The task is to find, among 9 crystals of space group Pmc2_1, one with an effective hole mass of 0.78 mₑ, within 0.02 mₑ. Candidates are calculated one after another with PBE+D3(BJ) in VASP 6.6.1. From earlier calculations we already know the minimum direct gap of every candidate, as the following table shows.

```
candidate  minimum direct gap (eV)
WMoTeSe3                      1.01
W2TeSe3                       0.98
Sb2AsI2Cl                     0.65
Mo2TeSe3                      0.95
SeO2                          3.68
BiSbTe3                       0.36
W2Se3S                        1.15
Sb4Se3S3                      0.94
W2TeS3                        1.23
```

Among crystals of space group Pmc2_1, a larger minimum direct gap has mostly gone with a larger effective hole mass in earlier results. This guides which candidate to try next.

We start with Sb4Se3S3, which gives 0.61 mₑ. Because the last result is too low, the next choice is W2TeS3, a crystal with a larger minimum direct gap (1.23 eV). It gives 0.83 mₑ. From a straight line through the two most recent results, the target corresponds to a minimum direct gap of about 1.16 eV. The closest remaining crystal is W2Se3S (1.15 eV), with a result of 0.79 mₑ. That is within the tolerance, so the search ends with this crystal.